The target is a density of 6.0 g/cm³, with a tolerance of 0.7 g/cm³. We compute candidates from 11 crystals of space group Pm-3m one after the other, using revPBE in VASP.

For each candidate we already know the mean atomic mass, given below:

\begin{tabular}{lr}
\hline
candidate & mean atomic mass (u) \\
\hline
C & 12.0 \\
Cs & 132.9 \\
K & 39.1 \\
As & 74.9 \\
Re & 186.2 \\
Hf & 178.5 \\
Nb & 92.9 \\
Rh & 102.9 \\
Os & 190.2 \\
W & 183.8 \\
Ag & 107.9 \\
\hline
\end{tabular}

The choice follows a trend seen in earlier results for crystals of space group Pm-3m. Those with a higher mean atomic mass mostly also have a higher density. We start with C. The calculation gives 3.6 g/cm³. Since the result is too low, we go to a higher mean atomic mass: K, at 39.1 u, gives 0.8 g/cm³. Against the rule of thumb, K takes us further from the target, so the mean atomic mass alone does not decide. The search goes on. To raise the result, we pick Nb, whose mean atomic mass is higher at 92.9 u. The calculation gives 7.6 g/cm³. From a linear estimate through the last two points, the target lies at a mean atomic mass of about 80.2 u. As, at 74.9 u, comes closest and returns 6.0 g/cm³. This crystal matches the target of 6.0 g/cm³, and the search stops after four runs.